Calculations with GPAW 26.7.0, using PBEsol, are employed to determine the strain along [010] under uniaxial stress at which the mean nearest-neighbour distance of TiSi (Pnma) equals 2.4765 Å to within 0.0010 Å. Calculations are, however, available only at -1.6, -0.8, 0, +0.8 and +1.6 %, so the answer must be drawn from these settings alone.

The first run, at +0.8 %, gives 2.4740 Å. Because stretching a crystal usually moves its atoms apart, a value that is too low indicates which side of the range to explore. The next run, at +1.6 %, yields 2.4788 Å. Although the target of 2.4765 Å is bracketed by the results for +0.8 % and +1.6 %, two neighbouring settings, it is not matched within the tolerance by either. The best available is +1.6 %, at 2.4788 Å. A linear estimate places the target at about +1.22 %.